Which of the crystals that contain titanium has the wanted volume per atom?

Among 11 crystals that contain titanium, we look for one with a volume per atom of 22.8 Å³, within 0.2 Å³. We calculate candidates one by one with PBE+D3(BJ) in VASP 6.6.1.

Our starting point is the mean atomic mass of each candidate, listed below.

```
candidate	structure	mean atomic mass (u)
Hf2TiSe6	R-3	97.63
ZrHfTiSe6	P3m1	87.93
TiS2	Pa-3	37.33
TiVTe2Se2	Pm	85.33
TiTa2MoS8	Pmm2	63.52
HfTiSe2S2	P2/m	74.74
HfTiSe3S	P3m1	82.56
TiMoS4	P2/m	45.34
Ti3Te2Se4	P-3m1	79.41
Ti2W2SeS7	Pm	63.90
Ti3TaSe8	P-3m1	79.69
```

Earlier results for crystals that contain titanium show that those with a higher mean atomic mass mostly have a larger volume per atom. We use this to guide the choice.

For TiVTe2Se2, our first candidate, the volume per atom is 22.2 Å³. Too low. A higher mean atomic mass should help, so we try ZrHfTiSe6 (87.93 u) and get 22.9 Å³. This crystal meets the requirement, and we end the search.